We seek, among 10 crystals of 5 elements, a crystal whose formation energy is -1.5822 eV/atom, to within 0.0800 eV/atom. Candidates are calculated one after another with PBE in the unnamed plane-wave code.

The table below lists the volume per atom of each candidate, as known from earlier calculations.

```json
[
  {"candidate": "NbVZnCdO7 (P1)", "volume per atom (Å³)": 14.57},
  {"candidate": "Zn2Hg2TeSe2S (R3m)", "volume per atom (Å³)": 27.66},
  {"candidate": "Y2Al2GaInN6 (P1)", "volume per atom (Å³)": 13.83},
  {"candidate": "CsScWMoO8 (P3m1)", "volume per atom (Å³)": 21.09},
  {"candidate": "K4Na2Al2AsP3 (Cm)", "volume per atom (Å³)": 26.33},
  {"candidate": "BaNaSnBiO6 (F-43m)", "volume per atom (Å³)": 14.73},
  {"candidate": "BaSrHfSnO6 (Pmmm)", "volume per atom (Å³)": 14.38},
  {"candidate": "K2NaLiAu4S4 (Imm2)", "volume per atom (Å³)": 27.47},
  {"candidate": "ZnBe3Te2SeS (Cm)", "volume per atom (Å³)": 20.68},
  {"candidate": "K2LaScNb4O12 (I4/mmm)", "volume per atom (Å³)": 13.09}
]
```

Among crystals of 5 elements, a larger volume per atom has mostly gone with a higher formation energy in earlier results. The search uses this to choose among the candidates.

1. The first candidate is NbVZnCdO7. Its formation energy comes out as -2.0775 eV/atom.
2. Since the value is too low, the next candidate should have a larger volume per atom. For ZnBe3Te2SeS (20.68 Å³), the result is -0.5519 eV/atom.
3. The result exceeds the target. We therefore turn to BaNaSnBiO6, whose volume per atom of 14.73 Å³ is smaller. Its value is -1.5632 eV/atom.

This meets the target of -1.5822 eV/atom within the tolerance. The crystal sought has been found after three runs.